Finding the biaxial strain in the (001) plane that gives HfH2 (I4/mmm) a chosen basal-plane product of resistivity and mean free path

Here the basal-plane product of resistivity and mean free path of HfH2 (I4/mmm) should come out at 19.092 ×10⁻¹⁶ Ω m², within 0.020 ×10⁻¹⁶ Ω m². The unknown is the biaxial strain in the (001) plane. We search for it with r2SCAN runs in the unnamed code. Runs are only possible at -1.6, -0.8, 0, +0.8 and +1.6 %.

The first run is at 0 %. It gives 19.154 ×10⁻¹⁶ Ω m². The result lies above the target, and one run gives no direction. So we also run at −1.6 %, which gives 18.231 ×10⁻¹⁶ Ω m².

The target lies between the results at −1.6 % and 0 %. So the next run is at −0.8 %, between the two. It gives 19.092 ×10⁻¹⁶ Ω m². The target is met, so the search finishes.